Finding the share of Ce replaced by Zr that gives CeO2 (fluorite) a chosen lattice parameter a

At which share of Ce replaced by Zr does the lattice parameter a of CeO2 (fluorite) come to 5.4444 Å? The tolerance is 0.0200 Å. To answer this, I ran r2SCAN calculations in the unnamed code. Results can be computed for 0, 25, 75 and 100 %, but not for any other setting.

At 25 %, the first run gives 5.3516 Å. The first result is too low. It is not yet clear which way to go. To find out, a run at 75 % follows. It gives 5.1772 Å. The last change took the value further from the target. The next setting, 0 %, lies in the opposite direction. It gives 5.4371 Å. This value is close enough to 5.4444 Å. No further runs are needed.